Looking for the right mean nearest-neighbour distance among crystals of three elements

There are 15 crystals of three elements to choose from, and the target is a mean nearest-neighbour distance of 2.51 Å, within 0.04 Å. Each candidate gets its own rev-vdW-DF2 calculation in VASP.

Each candidate comes with a known mean atomic mass, shown in the following table.

```
candidate  structure  mean atomic mass (u)
AlBP2           Pmm2                 24.93
Hf2NbTe6       P-31c                135.05
BePbS2         P-6m2                 70.08
PtTeSe         P-6m2                133.88
ScSiTe3        P-31m                 91.17
ZnSiO3           R3m                 28.29
TiAl3O6           R3                 22.48
TiSi3C4         Pmm2                 22.52
Pd2SeS3           Pc                 64.67
Ga2PF            R3m                 47.35
SiSeI2          C2/m                 90.21
MnH2O2         P-3m1                 17.79
HfSeS          P-3m1                 96.51
HfTiTe4         P2/m                122.79
LiPO2           P4mm                 17.48
```

A useful pattern holds for crystals of three elements in earlier results: a higher mean atomic mass mostly comes with a larger mean nearest-neighbour distance. The search starts with ZnSiO3, which gives 1.86 Å. Below the target, then. Next in line is ScSiTe3, chosen for its higher mean atomic mass of 91.17 u, and it gives 2.57 Å. By a linear estimate from the last two results, the target lies near a mean atomic mass of 85.86 u. The closest remaining candidate is SiSeI2, at 90.21 u, which yields 2.53 Å. This crystal fits, and the search ends here.